Search over share of Se replaced by S for a target lattice parameter a in Sn3PbSe4 (Pm-3m)

The question was at which share of Se replaced by S the lattice parameter a of Sn3PbSe4 (Pm-3m) reaches 5.9078 Å, within 0.0100 Å. We answered it with r2SCAN calculations in the unnamed code. Calculations could be set up at 0, 25, 50, 75 and 100 % and at no other settings.

We started at 50 %, which gave 5.9616 Å. Because the value was too high and one run gave no direction, we made a second run at 0 %. It came out at 6.0570 Å. From a linear estimate through the last two runs, the target lay at about 78 %. We ran the nearest available setting, 75 %, and got 5.9090 Å. It lay within the tolerance, and the search stopped there.